To identify, among 12 crystals of space group Pmn2_1, a crystal with a minimum direct gap of 1.732 eV to within 0.100 eV, PBE calculations in the unnamed code are carried out for one candidate after another.

Previous calculations provide the formation energy for all of the candidates. These values are given below.

| candidate | formation energy (eV/atom) |
|---|---|
| HgSO4 | -0.987 |
| CdSO4 | -1.338 |
| CaSO4 | -2.162 |
| LiAgCl2 | -1.175 |
| GaAlSb2 | -0.165 |
| TiWO5 | -2.457 |
| LiAgH2 | -0.126 |
| ScCuS2 | -1.118 |
| OsSbP | -0.219 |
| Li2MgSiS4 | -1.187 |
| MgAg2SiS4 | -0.662 |
| PbSO4 | -1.432 |

Among crystals of space group Pmn2_1, a higher formation energy has generally gone together with a smaller minimum direct gap in earlier results. The search makes use of this.

We begin with CdSO4, which gives 3.235 eV. As the result exceeds the target, the next candidate should have a higher formation energy. MgAg2SiS4, with -0.662 eV/atom, yields 1.581 eV. A straight line through the last two results puts the target at a formation energy of about -0.724 eV/atom. Of the remaining candidates, HgSO4 comes nearest (-0.987 eV/atom), and it gives 1.694 eV. The target of 1.732 eV is matched to within the tolerance, and the search among the crystals stops here.